To determine the strain along [100] under uniaxial stress that gives Ti3NbSi8 (Pmm2) a transverse strain of -0.449 % (within 0.050 %), I performed calculations with PBEsol in GPAW. The available data are limited to the settings -2, -1, +1 and +2 %.

A first calculation at -1 % yields 0.290 %. The value so far is too high. Since a crystal that is stretched in one direction usually shrinks across it, I move to +2 %, which gives -0.546 %. Since the target is bracketed by the runs at -1 % and +2 %, the next run was at +1 %, between the two. The result is -0.278 %. Between +1 % and +2 %, which are adjacent among the available settings, the result passes through -0.449 %, but neither setting gives a value within the tolerance. I therefore report +2 % as the closest, with -0.546 %. Linear interpolation places the target at about +1.6 %.

Every run mentioned above is listed in the next table, in the sequence in which I carried them out.

<table>
<tr><th>strain (%)</th><th>transverse strain (%)</th></tr>
<tr><td>-1</td><td>0.290</td></tr>
<tr><td>2</td><td>-0.546</td></tr>
<tr><td>1</td><td>-0.278</td></tr>
</table>